Determination of the strain along [11-20] under uniaxial stress at which MgTe (wurtzite) attains a specified band gap

The question considered is which strain along [11-20] under uniaxial stress brings the band gap of MgTe (wurtzite) to 3.29 eV, with a tolerance of 0.01 eV. It is answered by HSE06 calculations in VASP 6.6.1. Calculations are available only at the following settings: -3, -2, -1 and 0 %.

A first calculation at 0 % gives 3.31 eV. A value that is too high at the outermost setting leaves only one direction open. This was the outcome of the first run, and the search continued with -1 %, which gave 3.29 eV. This is within the tolerance, and the search ends here.